Our aim is a volume per atom of 13.17 Å³ for Ru (hcp), within 0.02 Å³, by choosing the biaxial strain in the plane normal to [001]. We find the right setting through r2SCAN calculations done with the unnamed code. We are restricted here to a fixed set of settings, namely -4.59, -2.62, -2.48, -2.04, -1.87, -1.39, -0.89, -0.83, -0.55, -0.47, -0.36, -0.34, 0, +0.46, +0.54, +1.24, +1.6 and +3.27 %.

The first run, at +1.24 %, gives 13.74 Å³.
We know that stretching a crystal usually gives it more volume. With the current value too high, this points to -0.89 % as the next setting, and the run there gives 13.32 Å³.
A straight line through the last two runs reaches the target at about -1.651 %. The nearest setting available is -1.87 %, which gives 13.13 Å³.
With the target between the results at -1.87 % and -0.89 %, the next setting is -1.39 %, which lies between them. There the value is 13.22 Å³.
Since the neighbouring settings -1.87 % and -1.39 % give results on either side of the target of 13.17 Å³, and both fall outside the tolerance, the search cannot succeed with the settings available. The nearer result belongs to -1.87 %, at 13.13 Å³. Linear interpolation between the two suggests a setting of about -1.657 %.